Calculations with PBEsol in SIESTA are used to find out at which pressure the lattice parameter b of ZrTiTa2Si4 (Pmmm) equals 4.539 Å, within 0.004 Å. Only the following settings are available for runs: 0, 1.5, 3, 4.5 and 6 GPa.

The first run, at 6 GPa, gives 4.496 Å. The value so far is too low. Since pressure usually shortens the lattice parameters, the next setting should be 3 GPa. The run at 3 GPa gives 4.538 Å. This result is close enough to the target of 4.539 Å, and we stop here after two runs.